Candidates among crystals that contain titanium for a wanted mean nearest-neighbour distance

The question was which of these 14 crystals that contain titanium has a mean nearest-neighbour distance of 2.16 Å, give or take 0.03 Å. I ran the candidates one by one with PBE in VASP 6.6.1.

Here are the candidates with their known mean atomic masses:

| candidate | structure | mean atomic mass (u) |
|---|---|---|
| Zr3Ti | Imm2 | 80 |
| Y3Ti3Al2C2 | P4mm | 49 |
| TiAl4Mo | F222 | 42 |
| ZrTiZn2O6 | R3 | 37 |
| TiTaGe4 | F222 | 87 |
| Na2TiMoO6 | Pmm2 | 29 |
| Hf2TiPb3O9 | Cm | 78 |
| Zr2TiTaSi8 | Cm | 53 |
| TiBe2GeO6 | R3 | 23 |
| TiRuSn | P6_3/mmc | 89 |
| TiTa2N3 | P-6 | 75 |
| ZrHf2Ti2N5 | I4/mmm | 61 |
| TiGe2N4 | R3m | 36 |
| Ti2PN | R-3m | 35 |

Earlier results help here. For crystals that contain titanium, those with a higher mean atomic mass mostly show a larger mean nearest-neighbour distance. So the mean atomic mass guides the search.

The first run was for TiTaGe4. It gave a mean nearest-neighbour distance of 2.65 Å.

That is too high, so I picked a crystal with a lower mean atomic mass: ZrHf2Ti2N5, at 61 u. It gave 2.15 Å.

The answer is ZrHf2Ti2N5, with 2.15 Å. I needed two runs in total.